**How the strain normal to the plane of RuSi (P2_13) responds to biaxial strain in the (001) plane**

At which biaxial strain in the (001) plane does RuSi (P2_13) have a strain normal to the plane of -1.5 %, to within 0.2 %? We address this with LDA calculations in SIESTA. Runs were possible only at the settings -1.5, -0.75, +0.75 and +1.5 %.

The starting point is -0.75 %. It gives 0.8 %. The result so far is too high. It is known that a crystal that is stretched in a plane usually gets thinner across it. The next run therefore uses +0.75 %. It gives -0.8 %. By a linear estimate, the target lies at roughly +1.41 %. The run is made at +1.5 %, the nearest available setting. It returns -1.5 %. The target is reached at +1.5 %, with -1.5 %. In total, three runs were made.

Each run mentioned so far appears in the table below. Rows follow the order in which the runs were made.

| strain (%) | normal strain (%) |
|---|---|
| -0.75 | 0.8 |
| 0.75 | -0.8 |
| 1.5 | -1.5 |